The aim here is to find the biaxial strain in the (0001) plane at which Ga5In3Te3Se5 (P3m1) has a volume per atom of 27.679 Å³, give or take 0.100 Å³, using calculations with PET-OMat-S+D3(BJ) in UPET. Any answer has to come from a short list, since runs are available at -3, -1.5, 0, +1.5 and +3 % and nowhere in between.

The first run, at +3 %, gives 29.333 Å³. At this point the value is too high. It is well established that stretching a crystal usually gives it more volume, so +1.5 % is the sensible next step. It gives 28.785 Å³. On a straight line through the last two points, the target falls at about -1.5 %. The closest setting we can use is -1.5 %, and it yields 27.714 Å³. This falls within the tolerance of the target, and the search ends after three runs.